This section describes a search among 8 sheets that contain bromine for a band gap of 0.9 eV, within a tolerance of 0.1 eV. Each candidate was calculated in turn with PBE+D3(BJ) as implemented in VASP.

From earlier calculations, the mean nearest-neighbour distance of each candidate is known. We list these values here.

```
candidate,form,mean nearest-neighbour distance (Å)
SrIBr,single layer,3.142
As4P3Br3,single layer,2.496
YCBr,2 layers,2.175
ZrHfAs2Br2,single layer,2.678
ZrAsBr,2 layers,2.690
GaSBr,2 layers,2.459
ZrTiBr2,"parallel, Br over Ti",2.686
BiSbBr6,single layer,2.838
```

The choice is guided by earlier results for sheets that contain bromine: those with a larger mean nearest-neighbour distance mostly also have a larger band gap.

1. A first calculation for SrIBr gives 4.4 eV.
2. Too high a value calls for a smaller mean nearest-neighbour distance. The next candidate is As4P3Br3, at 2.496 Å, and it gives 0.9 eV.

The search is complete: this is the crystal being looked for.